### Finding the share of Si replaced by Sn at which Si3Ge3N8 (C2) reaches a given volume per atom

For Si3Ge3N8 (C2), the volume per atom depends on the share of Si replaced by Sn. Using PBEsol in CP2K, we search for the share of Si replaced by Sn that gives 12.4 Å³, within 0.1 Å³. Consider only 0, 33.3, 66.7 and 100 %, since runs at any other setting are not possible here.

At 33.3 %, the calculation yields 11.5 Å³. The result falls short of the target. With only one run the direction is unknown, so we calculate at 66.7 % as well and obtain 12.4 Å³. Since this agrees with the target 12.4 Å³ within the tolerance, the search stops here.